We have 12 crystals that contain titanium, and we want the one whose Debye temperature comes to 416.6 K, give or take 9.0 K. Each candidate gets its own PET-OMat-S calculation in UPET. The table below lists the mean nearest-neighbour distance for each candidate, taken from earlier calculations.

```
candidate       structure  mean nearest-neighbour distance (Å)
ZrHfTi2Si8           C222                                2.599
TiAlCu               P3m1                                2.684
Ti3N               P6_322                                2.075
TiTa5C2N4              Cm                                2.089
TiWGe2               Pmm2                                2.679
TiMnAl2O6              R3                                1.905
Ti3Al2Mo            P-3m1                                2.704
Ti3PtSi4               Pm                                2.472
TiMnRhGe            F-43m                                2.591
TiNbAl3PtRu4         Amm2                                2.584
Ti2Co2SiGe            P-6                                2.424
Ti2Ta         cubic Laves                                2.794
```

Earlier results give a useful rule for crystals that contain titanium: where the mean nearest-neighbour distance is larger, the Debye temperature is mostly lower. We let this guide the choice.

First up is TiTa5C2N4, with a Debye temperature of 532.7 K. Too high. Ti2Co2SiGe, whose mean nearest-neighbour distance is 2.424 Å, is larger in mean nearest-neighbour distance and gives 503.4 K. The result exceeds the target, so a larger mean nearest-neighbour distance is needed. ZrHfTi2Si8 has 2.599 Å and gives 546.4 K. With ZrHfTi2Si8 we actually got further from the target, which the rule of thumb didn't predict. Clearly the mean nearest-neighbour distance doesn't decide everything. Because the value exceeds the target, Ti3Al2Mo is tried next, since its mean nearest-neighbour distance of 2.704 Å is larger. It returns 417.9 K. That settles it: this is the crystal we were looking for, found after four runs.